# In search of the right biaxial strain in the (0001) plane: the density of Si5SnC6 (P3m1)

At which biaxial strain in the (0001) plane does the density of Si5SnC6 (P3m1) reach 4.11 g/cm³, within 0.02 g/cm³? Calculations with PBE in VASP 6.6.1 are used to answer this question. Calculations are available only at the following settings: -4.5, -3, -1.5 and 0 %.

Starting at 0 % gives a value of 4.01 g/cm³.
It is well established that stretching a crystal usually lowers its density. As the current result was too low, the setting −1.5 % was the sensible next choice, and it returned 4.12 g/cm³.
With this result inside the tolerance, the search is complete after two runs.
An interpolation between the calculated points places the exact value of 4.11 g/cm³ near −1.36 %.